The aim is to find which of 9 crystals that contain sulfur has a formation energy of -0.952 eV/atom, within 0.060 eV/atom. The formation energy is calculated with r2SCAN in VASP, one candidate at a time. Known values of the mean atomic mass for the candidates:

```
candidate          mean atomic mass (u)
Mg3Se2S (P3m1)                       44
HfS2 (Pca2_1)                        81
Mg5Se2S3 (R3m)                       38
Ag4TeSe3S2 (Cm)                      86
ZnS (wurtzite)                       49
Ge4SnTe2S3 (I4mm)                    76
GaHgSbS (R3m)                       106
CdCu2GeS4 (Aem2)                     55
In2Cu2Te3S (C2)                      96
```

Among crystals that contain sulfur, a higher mean atomic mass has mostly gone with a higher formation energy in earlier results. The search uses this as a guide.

The search begins with CdCu2GeS4, at -0.505 eV/atom.

The value is above the target. A candidate with a lower mean atomic mass, Mg5Se2S3 at 38 u, gives -1.574 eV/atom.

A straight line through the last two points meets the target at a mean atomic mass of about 48 u, so ZnS (49 u) is next. It gives -0.981 eV/atom.

The result is within tolerance, and the search ends with this crystal after three runs.